Search for a chosen shear modulus among crystals of three elements

The search looks among 15 crystals of three elements for one with a shear modulus of 108.2 GPa, within 4.0 GPa. Each candidate is calculated in turn with PET-OMAD-S in UPET.

Earlier calculations provide the volume per atom of all candidates. They are collected in the table below.

| candidate | structure | volume per atom (Å³) |
|---|---|---|
| AlIn4P5 | I-4m2 | 24.3 |
| NbVC2 | P-6 | 11.0 |
| TaWMo3 | Cm | 15.8 |
| Si7GeSn2 | R3m | 22.9 |
| Sr2HgH6 | I4/mmm | 12.4 |
| Sr4SeO3 | Pm-3m | 20.8 |
| Ga4BAs5 | R3m | 20.8 |
| InCuTe2 | C2/m | 23.9 |
| Ta2AlCu | Pmmm | 15.4 |
| ZnCd2S3 | P3m1 | 22.8 |
| Ta6SnPb | Pm-3 | 18.4 |
| BeAl2Rh3 | P-3m1 | 12.3 |
| RbK3Cl4 | Pm-3m | 31.7 |
| Lu2Sc2Si3 | P-6m2 | 24.7 |
| ReMoO6 | P6/mmm | 14.7 |

The search was guided by earlier results for crystals of three elements. In these, the shear modulus is mostly lower where the volume per atom is larger. The search begins with ZnCd2S3, which gives 20.9 GPa. This falls short of the target. NbVC2 is chosen next, since its volume per atom of 11.0 Å³ is smaller. The result is 104.7 GPa. The crystal meets the condition. The search took two runs.